This section determines the isotropic strain at which PbS (rock salt) has a shortest interatomic distance of 2.996 Å, to within 0.006 Å, using LDA calculations in the unnamed code. I could run the calculations only at the following settings: -3, -0.5, 0, +1.5, +2, +2.5 and +3 %.

The first run, at +3 %, gave 3.010 Å.
It is known that stretching the lattice lengthens the bonds. Because the current value was too high, this pointed to +2 % as the next setting, and the run there gave 2.981 Å.
The last two runs, joined by a straight line, point to about +2.52 %. I therefore calculated at +2.5 % and obtained 2.996 Å.
The result meets the target of 2.996 Å within the tolerance, which ended the search after three runs.